## Finding the strain along [010] under uniaxial stress that gives Si4SnC5 (Cm) the wanted minimum direct gap

For Si4SnC5 (Cm), we look for the strain along [010] under uniaxial stress at which the minimum direct gap comes to 1.19 eV, allowing 0.01 eV either way. We use PBEsol in VASP 6.6.1 for each calculation. One practical point before we go on: calculations can be done only at -1, -0.5, 0, +0.5 and +1 %.

We start at 0 % and get 1.28 eV. This value is above the target. With only one run, we cannot yet tell which direction helps, so we try -1 % next and get 1.20 eV. That is close enough to the target of 1.19 eV, so the search stops here after two runs.